Selecting from crystals of space group Pm-3m by volume per atom

I wanted to find which of 8 crystals of space group Pm-3m has a volume per atom of 34.31 Å³, within 0.90 Å³, calculating the volume per atom for one candidate at a time with PBE in the unnamed plane-wave code.

For every candidate, the mean atomic mass was known beforehand. It is listed below.

| candidate | mean atomic mass (u) |
|---|---|
| Na4Y3N | 46.6 |
| Sn3Se2 | 102.8 |
| CsV3Ag | 78.7 |
| Al3TeO4 | 34.1 |
| Sr4Ir | 108.5 |
| Be3SbN | 32.6 |
| Mg3PbAs | 71.0 |
| Be3GeO | 23.1 |

To choose among the candidates, I rely on earlier results for crystals of space group Pm-3m, which show that those with a higher mean atomic mass mostly have a larger volume per atom.

Starting candidate: Be3SbN, result 10.87 Å³.

To bring the value up, I picked Sn3Se2, with a higher mean atomic mass (102.8 u), and got 33.82 Å³.

That matches the target of 34.31 Å³ within the tolerance, so this is the crystal I was after.